We want to know at which pressure the volume per atom of Cr (bcc) reaches 10.978 Å³, within 0.020 Å³. We answer this with PET-OMAD-S calculations in UPET 0.3.1. Runs are available at 0, 2, 4, 6 and 8 GPa and at no other settings.

The first run, at 2 GPa, gives 11.013 Å³. The value obtained so far is too high. Since pressure lowers the volume per atom, the next run uses 4 GPa, which gives 10.928 Å³. Since 2 GPa and 4 GPa are neighbours among the available settings and the target of 10.978 Å³ lies between their results, there is nothing further to try. Neither result is within the tolerance. The nearer one belongs to 2 GPa, at 11.013 Å³. Interpolating linearly between them, the target would be met at roughly 2.8 GPa.